Search over biaxial strain in the (100) plane for a target band gap in Mg3Cd2O5 (I4/mmm)

This entry tracks a search over biaxial strain in the (100) plane for Mg3Cd2O5 (I4/mmm). The target is a band gap of 1.87 eV within 0.02 eV, and each run uses LAK in VASP. Structures were relaxed beforehand with PBEsol. Runs can be done at -1.2, 0, +1.2 and +2.4 % only.

At 0 %, the first calculation returns 1.81 eV.
Below target so far. To find out which way to go, the next run is at -1.2 % and gives 1.91 eV.
Closing this search with no hit. Best result is 1.91 eV from -1.2 %. The target, 1.87 eV, falls between the results for the adjacent settings -1.2 % and 0 %, and a straight line between them would reach it near -0.7 %.